### Searching among crystals that contain oxygen for a target minimum direct gap

Which of 10 crystals that contain oxygen has a minimum direct gap of 3.1 eV, to within 0.1 eV? We calculate the minimum direct gap with LDA in SIESTA 5.4.2, one candidate at a time. Before these calculations, the structures were relaxed using PBE+D3(BJ), which is not the method used for the values here. For each candidate the mean atomic mass is known in advance, as shown in the following table.

```
candidate  structure  mean atomic mass (u)
PtO2          P6_3mc                 75.69
Cd3Pb5O8        Imm2                 93.83
MgPbO2          Amm2                 65.88
MgCdSnO3        P4mm                 50.57
CdSnO2          P4mm                 65.78
ZrMo2O8        P-3m1                 37.37
Sn3PbO4         P4mm                 78.42
VOF3          P2_1/c                 24.79
WMoO4          P-3m1                 57.30
MgSnO2          Imma                 43.75
```

Earlier results for crystals that contain oxygen show that those with a higher mean atomic mass mostly have a smaller minimum direct gap. This guides the choice of the next candidate.

The search begins with Sn3PbO4, which gives 0.2 eV. The value is below the target, so we turn to a crystal with a lower mean atomic mass. For ZrMo2O8, at 37.37 u, the result is 3.1 eV. The calculation for ZrMo2O8 gives 3.1 eV, which is within the tolerance. The search took two runs.